The task: find the biaxial strain in the plane normal to [001] at which KTaO3 (cubic perovskite) has a minimum direct gap of 2.62 eV, within 0.01 eV. We use PBEsol in the unnamed plane-wave code for each run. Pick from 0, +0.6, +1.2, +1.8, +2.4 and +3 %. Those are the only settings we can run.

At 0 %, the first run gives 2.75 eV.

Since the first setting was at the end of the list and gave a value that is too high, the remaining settings all lie on one side. We take +0.6 %. The result is 2.72 eV.

From the last two runs, a linear estimate puts the target at about +2.60 %. We take +2.4 %, the closest available. It gives 2.62 eV.

Good, that is within the tolerance. No more runs are needed.